### Thickness of a film with (10-10) faces required for a target ionisation energy in ZnTe (wurtzite)

The aim is the thickness of a film with (10-10) faces at which ZnTe (wurtzite) has an ionisation energy of 5.59 eV, within 0.01 eV. Runs with HSE06@PBE in GPAW 26.7.0 are used to find it. Structures used here come from an earlier relaxation with PBEsol. Runs are available only at 3.7, 7.4, 11.1 and 14.8 Å.

The first run, at 11.1 Å, gives 5.61 eV.

With the result too high and only one run so far, a second is made at 3.7 Å: 5.84 eV.

That step led away from the target, so the search turns to 14.8 Å and obtains 5.59 eV.

The value is close enough to the target, so no further run is needed. The search took three runs.